A band gap of 3.6 eV, within 0.2 eV, is the target for a search among 12 crystals that contain boron. Each candidate is calculated in turn with PW91 in PySCF. The crystal structures had been relaxed beforehand with PBEsol.

Values of mean atomic mass, already known, are tabulated for the candidates below.

```
candidate          mean atomic mass (u)
TiB2 (P6/mmm)                      23.2
TaB2 (P6/mmm)                      67.5
AlB3N4 (P-43m)                     14.4
BAs (zinc blende)                  42.9
AlB3As4 (P-43m)                    44.9
BN (wurtzite)                      12.4
GdGa3B3 (R3m)                      57.0
KBC7 (Amm2)                        14.9
CsBC7 (Amm2)                       25.3
AlBAs2 (P-4m2)                     46.9
Mn3W3B4 (Amm2)                     76.0
BN (zinc blende)                   12.4
```

Earlier results for crystals that contain boron show that those with a higher mean atomic mass mostly have a smaller band gap. For crystals that contain boron, this is used to guide the choice.

A value of 4.6 eV is calculated for the first candidate, BN (zinc blende). With the result too high, TiB2 is calculated next, as its mean atomic mass of 23.2 u is higher. The value obtained is 0.0 eV. A straight-line estimate through the last two results gives a mean atomic mass of about 14.7 u. The nearest remaining candidate, KBC7 at 14.9 u, yields 0.5 eV. As the last value lies below the target, AlB3N4, with a lower mean atomic mass of 14.4 u, follows. It yields 3.7 eV. For AlB3N4, the 3.7 eV obtained lies within the tolerance, so AlB3N4 is taken as the answer.